# Selecting one of the crystals of space group R-3m that contain selenium by its volume per atom

Among 14 crystals of space group R-3m that contain selenium, we seek one whose volume per atom is 29.56 Å³, to within 0.50 Å³. Each candidate is calculated in turn with MACE-MPA-0, using MACE. The known values of the mean atomic mass for the candidates are given in the following table.

| candidate | mean atomic mass (u) |
|---|---|
| SnPbSe2 | 120.96 |
| Pb5Te2Se3 | 152.81 |
| Pb7Se5S2 | 136.38 |
| Na2CdSe2O6 | 37.48 |
| MgPbSe2 | 97.36 |
| GeSb2Te2Se2 | 104.18 |
| Pb5Te4Se | 162.54 |
| Hg2SeS | 128.05 |
| Na4Bi3SbSe8 | 92.03 |
| Pb2TeSe | 155.24 |
| BeSnSe2 | 71.42 |
| Sn5Te2Se3 | 108.57 |
| Ni3Pb2Se2 | 106.92 |
| CaPbSe2 | 101.31 |

The choice is guided by a tendency seen in earlier results for crystals of space group R-3m that contain selenium: a higher mean atomic mass mostly goes with a larger volume per atom. The first calculation, for Na4Bi3SbSe8, yields a volume per atom of 27.27 Å³. As the result is too low, we proceed to Ni3Pb2Se2, whose mean atomic mass of 106.92 u is higher. The calculation gives 19.38 Å³. The result for Ni3Pb2Se2 does not follow the expected tendency, moving away from the target. We conclude that the mean atomic mass is not all that counts and carry on. Since the value is too low, the next candidate should have a higher mean atomic mass. We choose Pb5Te4Se (162.54 u), which gives 34.33 Å³. Joining the last two results by a straight line, we expect the target at a mean atomic mass of roughly 144.79 u. Among the candidates left, Pb5Te2Se3 (152.81 u) is nearest, and its result is 32.24 Å³. A straight line through the last two results puts the target at a mean atomic mass of about 140.33 u. Of the remaining candidates, Pb7Se5S2 comes nearest (136.38 u), and it gives 29.36 Å³. The result matches the target of 29.56 Å³ within the tolerance, so this is the crystal we were looking for.